## Candidates for a given ionisation energy from films with (010) faces that contain selenium

The goal is to find, among 13 films with (010) faces that contain selenium, a crystal with an ionisation energy of 4.86 eV. A deviation of 0.05 eV is accepted. The ionisation energy of each candidate is computed separately with PBE in GPAW. The band gap of each candidate is known from earlier calculations. The values are listed below.

```
candidate	crystal structure	film	band gap (eV)
CoAuSe2C2(010)	Pc	5.6 Å	0.147
BaSeS(010)	Cc	4.9 Å	1.670
In2Sb2Te5Se(010)	Cm	8.5 Å	1.232
ZrHfSeO3(010)	–	10 Å, Se at the surface	1.921
Zn4SeS3(010)	Cm	9.8 Å	2.163
AlAgTeSe(010)	Cc	13.2 Å	1.471
BiSbTe2Se(010)	Cm	8.5 Å	0.976
BiSb3Te5Se(010)	Cm	4.3 Å	1.483
Mg2Cd3Te4Se(010)	Cm	6.9 Å	1.835
InCuSeS(010)	Cc	4.0 Å	1.365
Pb6SeS5(010)	C2/m	12.8 Å	1.117
Ga4TeSe5(010)	–	12 Å, Te at the surface	1.175
Zn2Cd3TeSe4(010)	Cm	6.5 Å	1.548
```

The choice of candidates follows a trend seen in earlier results for films with (010) faces that contain selenium. In these, a larger band gap usually comes with a higher ionisation energy. We start with AlAgTeSe(010). The calculation gives 5.43 eV. The result exceeds the target. So we choose BiSbTe2Se(010), whose band gap is smaller at 0.976 eV. Its result is 5.06 eV. The value is above the target. The next candidate needs a smaller band gap. CoAuSe2C2(010) has 0.147 eV and gives 4.56 eV. The search does not find the wanted crystal. Its band gap is expected between 0.147 eV and 0.976 eV, according to the results and the guiding rule. No untried candidate has a band gap in that interval. The best result so far belongs to BiSbTe2Se(010), with 5.06 eV. This conclusion rests on three runs in total.